Tuning the band gap of CO2 (Pbcn) by pressure

Target: a band gap of 8.507 eV ± 0.009 eV for CO2 (Pbcn). Parameter varied: pressure. Method: B1WC, VASP 6.6.1. No relaxation was performed at this stage. The structures had already been relaxed with HSE06+D3. Only the settings 0, 2, 4 and 8 GPa are available for the calculations.

Starting at 0 GPa, the calculation yields 8.311 eV. Since the result at the extreme setting was already too low, the search continues on the one remaining side with 4 GPa, which gives 8.374 eV. Right direction, insufficient step. Next run at 8 GPa: 8.501 eV. This is within the tolerance, and the search ends.